For Rb2Au2I5Cl (Cm), we look for the biaxial strain in the (100) plane giving a density of 5.31 g/cm³, accepting results within 0.01 g/cm³. The calculations use r2SCAN in VASP. Calculations can be carried out only at -3, -2, -1 and 0 %, so any answer is restricted to these settings.

At 0 %, the initial run yields 5.14 g/cm³.

Because stretching a crystal usually lowers its density and the current value is too low, the workflow selects −1 % as the next setting. It returns 5.23 g/cm³.

The last two runs, joined by a straight line, point to about −1.9 %. Running at the nearest available setting, −2 %, gives 5.31 g/cm³.

As this falls within the tolerance, the search is complete after three runs.